# A crystal with the wanted volume per atom among crystals with the rock-salt structure that contain oxygen

Among 9 crystals with the rock-salt structure that contain oxygen, I'm looking for one whose volume per atom comes to 13.5 Å³, within 0.3 Å³. Method: PBEsol in the unnamed plane-wave code, one candidate per run.

Known mean atomic mass for all candidates:

| candidate | mean atomic mass (u) |
|---|---|
| MgO | 20 |
| CuO | 40 |
| ZnO | 41 |
| PbO | 112 |
| BaO | 77 |
| EuO | 84 |
| CoO | 37 |
| CdO | 64 |
| FeO | 36 |

Guide for the choice: in earlier results for crystals with the rock-salt structure that contain oxygen, those with a higher mean atomic mass mostly also have a larger volume per atom.

Candidate 1 is CoO, with a volume per atom of 9.1 Å³. Too low. Going to a higher mean atomic mass, I picked CdO (64 u), which gives 12.9 Å³. A linear estimate from the two most recent results suggests a mean atomic mass of approximately 68 u. The nearest remaining candidate is BaO, with 77 u, which yields 20.7 Å³. Nothing found after three runs. The goal was 13.5 Å³, and the results point to a mean atomic mass somewhere between 64 u and 77 u. No candidate left to try sits in that range. The nearest value came from CdO, with 12.9 Å³.